The question is at what pressure the density of Ta2Re2Te7Se (P3m1) reaches 9.435 g/cm³, to within 0.040 g/cm³. It is answered by calculations with r2SCAN+rVV10 in the unnamed plane-wave code. For reference, the available settings are 0, 1.5, 3 and 4.5 GPa, and no others.

At 0 GPa the calculation returns 9.126 g/cm³.

Current result too low. Physically, pressure raises the density. That points towards 1.5 GPa, which returns 9.462 g/cm³. That meets the target: 1.5 GPa, with 9.462 g/cm³, after two runs in all.